### Identification of a crystal with a given minimum direct gap among crystals of space group P3m1 that contain selenium

This entry searches 12 crystals of space group P3m1 that contain selenium for a minimum direct gap of 1.58 eV, allowing a deviation of 0.08 eV. Each candidate is calculated separately with HSE06 in VASP. All structures used here were first relaxed with PBEsol. The candidates, together with their known mean atomic mass, are as follows:

| candidate | mean atomic mass (u) |
|---|---|
| Zn4TeSe3 | 78.25 |
| Mg4Te2SeS | 57.93 |
| NaBiTeSe | 109.64 |
| ZnCdTeSe | 96.09 |
| Cd3HgSe2S2 | 94.99 |
| NaSbTeSe | 87.83 |
| Cd5HgTe4Se2 | 119.25 |
| Hg4SeS3 | 122.19 |
| Zn2Pb2Te2SeS | 113.92 |
| Mg3Zn3Se5S | 58.00 |
| Mg5HgTe4Se2 | 82.54 |
| Mg4TeSe3 | 57.72 |

The selection is guided by a trend found earlier for crystals of space group P3m1 that contain selenium: those with a higher mean atomic mass tend to have a smaller minimum direct gap.

For Mg3Zn3Se5S, the first candidate, the calculation yields 2.91 eV.

This is too high, so a crystal with a higher mean atomic mass is taken next: Cd3HgSe2S2, whose mean atomic mass is 94.99 u. It gives 1.23 eV.

A straight line through the preceding two results points to a mean atomic mass of about 87.28 u. The candidate nearest this value is NaSbTeSe (87.83 u), for which 0.60 eV is obtained.

The outcome for NaSbTeSe departs from what the mean atomic mass would suggest, moving away from the target. With this in mind, the search is continued. Since the value is too low, Zn4TeSe3 is calculated next, its mean atomic mass (78.25 u) being lower. The result is 1.61 eV.

This crystal is the one sought, and the search concludes after four runs.